# Finding the biaxial strain in the (001) plane at which YGaN2 (P-4m2) reaches a target elastic constant C44

We want an elastic constant C44 of 13.64 GPa for YGaN2 (P-4m2), within 1.00 GPa. The setting to change is the biaxial strain in the (001) plane. All runs are PBEsol calculations in Quantum ESPRESSO 7.5. Only a fixed set of settings can be used. These are -3, -2, -1 and 0 %.

The first setting is 0 %. It gives 26.47 GPa.
We started at an extreme setting. The value there is too high. This leaves settings on one side only. Next comes -2 %, with a result of 13.80 GPa.
The value matches 13.64 GPa within the tolerance, and no further run is needed.